Which of 12 films that contain magnesium has a band gap of 1.967 eV, within 0.100 eV? Calculations with PBE in VASP 6.6.1 answer this, one candidate at a time. The mean nearest-neighbour distance of each candidate is already known from earlier calculations and is listed in the following table.

```
candidate         crystal structure                     film  mean nearest-neighbour distance (Å)
MgZrO3(11-20)                   R3c                    5.3 Å                               1.9846
Mg2SeS(11-20)                  P3m1                   12.5 Å                               2.4587
Mg2Sn(111)             antifluorite                   15.7 Å                               2.9041
MgZn3SeS3(11-20)                R3m                    7.9 Å                               2.3325
Li5Mg6Al9(100)                    –  10 Å, Mg at the surface                               2.7989
MgCd3(111)               Cu3Au type                    7.7 Å                               3.1477
MgZn2SeS2(11-20)               P3m1                    7.9 Å                               2.3507
MgZnPd2(101)                      –   9 Å, Mg at the surface                               2.6321
MgTe(10-10)                  P6_3mc                   12.0 Å                               2.7473
Mg5Cd(010)                     C2/m                    9.5 Å                               3.0753
MgCd2SeS2(11-20)               P3m1                    6.3 Å                               2.4827
Mg7Au3Hg2(0001)                   –  13 Å, Hg at the surface                               2.7765
```

Earlier results for films that contain magnesium show that those with a larger mean nearest-neighbour distance mostly have a smaller band gap. This guides the choice among the candidates.

1. The search starts with Li5Mg6Al9(100), and the result is 0.000 eV.
2. Being too low, this points towards a smaller mean nearest-neighbour distance. The candidate MgZn2SeS2(11-20), with a mean nearest-neighbour distance of 2.3507 Å, gives 2.451 eV.
3. Joining the last two results by a straight line suggests a mean nearest-neighbour distance of about 2.4392 Å for the target. Among the crystals not yet calculated, Mg2SeS(11-20), with 2.4587 Å, lies nearest, and its result is 2.988 eV.
4. The result for Mg2SeS(11-20) departs from the target, against the rule of thumb, which makes clear that the mean nearest-neighbour distance is not all that counts. The search proceeds nonetheless. Being too high, this points towards a larger mean nearest-neighbour distance. The candidate MgTe(10-10), with a mean nearest-neighbour distance of 2.7473 Å, gives 1.904 eV.

The value lies within the tolerance, so this is the crystal the search was meant to find.